At which strain along [0001] under uniaxial stress does the volume per atom of Hf2W2C3 (R-3m) come to 12.821 Å³, within 0.006 Å³? PBE calculations in the unnamed plane-wave code were used to find out. Only the settings 0, +0.5, +1 and +1.5 % were available for runs.

The first run, at 0 %, gave 12.787 Å³. The last result was too low. The next setting, +1 %, was chosen on the side indicated by the fact that stretching a crystal usually gives it more volume. It gave 12.861 Å³.

A linear estimate from the last two results put the target at about +0.46 %. The run was made at +0.5 %, the closest setting, and gave 12.823 Å³. The result met the target of 12.821 Å³ within the tolerance, so no further runs were made.